# The density of TiPdGe (half-Heusler) and the pressure that delivers it

Our target is a density of 7.64 g/cm³ for TiPdGe (half-Heusler), within 0.04 g/cm³, and the setting to vary is the pressure. Each run is a PBEsol calculation in Quantum ESPRESSO 7.5. Any answer has to come from a short list, since runs are available at 0, 5, 10 and 20 GPa and nowhere in between.

At 0 GPa, the starting point, the result is 7.39 g/cm³. Because pressure raises the density, a value that is too low points towards 5 GPa. Running that setting yields 7.63 g/cm³. The result is within the tolerance, so the search finishes after two runs.